Among 12 crystals that contain germanium, I want the one whose band gap comes to 3.471 eV within 0.100 eV. The band gap is calculated with HSE03 in VASP 6.6.1, candidate by candidate. I did not relax the structures with the method used for these numbers. They were relaxed with PBE first. For all candidates the mean atomic mass is known beforehand, as listed here:

| candidate | mean atomic mass (u) |
|---|---|
| Si3Ge (P2_1/m) | 39 |
| HfGe3Sn4 (P3m1) | 109 |
| CaGe2 (CdI2 type) | 62 |
| Si2GeO6 (C2) | 25 |
| SiGe (Cm) | 50 |
| SiGe3O8 (P2/m) | 31 |
| SiGe (Pmma) | 50 |
| Cs2GePbI6 (P4/mmm) | 131 |
| TiGe (zinc blende) | 60 |
| ScAuGe (half-Heusler) | 105 |
| Si2GeSn3O12 (P2) | 38 |
| Si3Ge5 (P-43m) | 56 |

I go by a trend from earlier results for crystals that contain germanium: the ones with a higher mean atomic mass mostly have a smaller band gap.

1. I start with Si2GeSn3O12: 3.360 eV.
2. The result is too low. Next is SiGe3O8, with a mean atomic mass of 31 u, which is lower. It gives 3.476 eV.

That is the one. I stop here.